A mean nearest-neighbour distance of 2.18 Å, to within 0.02 Å, is sought among 11 crystals that contain carbon. One candidate at a time is calculated with r2SCAN in VASP.

The candidates are listed below together with their known mean atomic mass.

```
candidate          mean atomic mass (u)
NbSi7C8 (Cm)                         24
NbWSiC (Pmm2)                        79
SiC (Iba2)                           20
TaNbW2C2N2 (Pmm2)                    87
Si4GeC (P3m1)                        33
SnPb3C2 (P-3m1)                     127
PtSnPb4C4 (P3m1)                    119
NbC2 (P6/mmm)                        39
LaCN2F (Cmcm)                        40
Zr6CN5 (P2/m)                        52
Ta3NbC2 (P2_1/m)                    110
```

Earlier results for crystals that contain carbon show that a higher mean atomic mass mostly goes with a larger mean nearest-neighbour distance. This is used to guide the choice of candidates. For SiC, the first candidate, a mean nearest-neighbour distance of 1.76 Å is calculated. As the value lies below the target, Ta3NbC2 is selected, having a higher mean atomic mass of 110 u. It gives 2.19 Å. The search is ended here, since this crystal is the one sought. It was found after two runs.